The search covers 12 crystals that contain silicon. Target: a band gap of 0.727 eV, within 0.040 eV. Each candidate is calculated in turn, with rSCAN in GPAW. Structure relaxation used a different method: r2SCAN. Below, each candidate appears with its known mean atomic mass.

| candidate | mean atomic mass (u) |
|---|---|
| TiTaSi2Ge2 (C2) | 71.7 |
| Si5Ge (P3m1) | 35.5 |
| ZrSi5Ge4C2 (Cm) | 45.5 |
| Si7Sn (P-43m) | 39.4 |
| WSi2 (I4/mmm) | 80.0 |
| SiGe2 (P3m1) | 57.8 |
| SiGe7 (Cm) | 67.1 |
| CrSi2 (P6_422) | 36.1 |
| Si3Ge3Sn2 (Cm) | 67.4 |
| Si2GeO6 (C2) | 25.0 |
| TaSi2 (I4/mmm) | 79.0 |
| Mn2Cu4SiGeS8 (Pm) | 45.1 |

Among crystals that contain silicon, a higher mean atomic mass mostly goes with a smaller band gap. Earlier results show this. The choice of candidate follows it. Candidate one is TaSi2. Result: 0.000 eV. The value lies below the target. A candidate with a lower mean atomic mass is needed. TiTaSi2Ge2, at 71.7 u, gives 0.000 eV. That is too low. The next candidate has a lower mean atomic mass: SiGe7, at 67.1 u. It gives 0.209 eV. Linear estimate for the mean atomic mass: about 55.7 u. Nearest remaining candidate: SiGe2, at 57.8 u. Result: 0.740 eV. This is the crystal sought. The search ends after four runs.